The aim is to find, among 11 crystals that contain zinc, one with a formation energy of −1.2396 eV/atom to within 0.1000 eV/atom. Candidates are calculated one after another using PBEsol in VASP 6.6.1. The mean atomic mass is already known for every candidate and is listed below.

```
candidate           structure  mean atomic mass (u)
Mg3Zn5SeS7               P3m1                  44.0
NaZn3              Cu3Au type                  54.8
Zn4CuAs3                P-6m2                  68.7
Zn3Cd3Se2S4              P3m1                  68.3
ZnHgS2                     P2                  82.5
Zn2CdHg3Te6                P1                 134.2
Hf2ZnSi                P4/mmm                 112.6
KZnF3        cubic perovskite                  32.3
Sr3ZnHF7                 Amm2                  38.5
MgZnSiSnO6                 R3                  33.2
MgZn4S3O2                Imm2                  41.4
```

Among crystals that contain zinc, a higher mean atomic mass has mostly gone with a higher formation energy in earlier results. The choice of candidate follows this.

For the first candidate, Zn4CuAs3, the formation energy comes out as 0.1160 eV/atom.

Because the last result is too high, KZnF3 is chosen next for its lower mean atomic mass, 32.3 u. It yields −2.5632 eV/atom.

A straight line through the last two results places the target at a mean atomic mass of about 50.3 u. Of the remaining candidates, NaZn3 comes closest (54.8 u), and it gives 0.1673 eV/atom.

A linear estimate puts the target at a mean atomic mass of about 43.2 u. Of the remaining crystals, Mg3Zn5SeS7 is nearest, at 44.0 u, and it yields −1.0054 eV/atom.

According to a linear estimate from the last two results, the target corresponds to a mean atomic mass of about 41.8 u. The nearest remaining candidate is MgZn4S3O2, at 41.4 u, which yields −1.1924 eV/atom.

The result matches the target of −1.2396 eV/atom within the tolerance, so this is the crystal that was looked for.